This search uses PBE in VASP 6.6.1 to find out at which strain along [010] under uniaxial stress the minimum direct gap of Zr3HfO8 (Amm2) comes to 4.141 eV, within 0.005 eV. The available settings are limited to 0, +0.75, +1.5 and +2.25 %.

The search opens with a run at +0.75 %. The result is 4.175 eV.

Since the result is above the target and one run cannot show the way, the next run is at 0 %. It comes out at 4.208 eV.

By a linear estimate from the last two points, the target sits at about +1.52 %. The run at +1.5 %, the closest available, gives 4.142 eV.

This is close enough to 4.141 eV, and the search ends.